Search over biaxial strain in the (001) plane for a wanted Fermi velocity of LaC2 (I4/mmm)

For LaC2 (I4/mmm), the biaxial strain in the (001) plane was sought at which the Fermi velocity equals 7.46 ×10⁵ m/s, within 0.01 ×10⁵ m/s. The answer was obtained from PBEsol calculations in SIESTA 5.4.2. No runs can be made at settings other than -1, 0, +1 and +2 %.

The first run, at 0 %, gave 7.61 ×10⁵ m/s. Too high a value was obtained, and one run does not show which way to go. A second run at −1 % gave 7.69 ×10⁵ m/s. A straight line through the last two results gives about +1.9 % for the target. The nearest available setting is +2 %, which gave 7.46 ×10⁵ m/s. With this result the target of 7.46 ×10⁵ m/s is reached within the tolerance, and the search was ended after three runs.